### Tuning the minimum direct gap of FeS2 (Pnnm) by biaxial strain in the (001) plane

We look for the biaxial strain in the (001) plane at which the minimum direct gap of FeS2 (Pnnm) reaches 1.32 eV, within 0.01 eV, using LDA in VASP. Any run has to use one of -1, 0, +1 and +2 %.

First, at 0 %: 1.23 eV.

This lies below the target. A second run at -1 % sets the direction and gives 1.32 eV. That is close enough to the target of 1.32 eV, and the search stops here.